### Screening films that contain carbon for a target work function

The question is which of 12 films that contain carbon has a work function of 4.451 eV, within 0.060 eV. We calculate the work function with PBEsol in VASP, one candidate at a time. Earlier calculations already give the mean nearest-neighbour distance for every candidate. These values are collected here.

| candidate | crystal structure | film | mean nearest-neighbour distance (Å) |
|---|---|---|---|
| ZrHf2C3(001) | Immm | 4.9 Å | 2.2595 |
| CrMoCN(11-20) | P3m1 | 4.2 Å | 1.9482 |
| Si4GeC3(010) | Cm | 4.8 Å | 1.9062 |
| Si13Ge2C5(11-20) | – | 8 Å, Ge at the surface | 2.0036 |
| Ta3Nb2C5(11-20) | – | 8 Å, Nb at the surface | 2.1392 |
| Al2CS(11-20) | R3m | 8.5 Å | 1.9582 |
| TaNb2CN2(010) | Imm2 | 6.6 Å | 2.1245 |
| SiC(010) | Cm | 7.4 Å | 1.7557 |
| TiTaCN(11-20) | R3m | 4.6 Å | 2.0868 |
| VC(001) | rock salt | 4.1 Å | 1.9881 |
| HfWC(11-20) | P3m1 | 6.2 Å | 2.0880 |
| Ru2SiC(100) | P2_1 | 13.2 Å | 2.0776 |

For films that contain carbon, previous results suggest that the mean nearest-neighbour distance and the work function tend to move in opposite directions: a larger mean nearest-neighbour distance mostly means a smaller work function. The search makes use of this.

The first candidate is SiC(010), and its work function comes out as 4.990 eV. The target lies lower, so we went to a crystal with a larger mean nearest-neighbour distance: Si4GeC3(010), at 1.9062 Å, which gives 5.032 eV. This is a step away from the target. Si4GeC3(010) does not follow the rule of thumb, so the mean nearest-neighbour distance cannot be the whole story. Since the value is too high, we picked Ru2SiC(100), which has a larger mean nearest-neighbour distance of 2.0776 Å. The result is 4.450 eV. The result lies close enough to 4.451 eV, which makes this crystal the one we wanted. The search ended after three runs.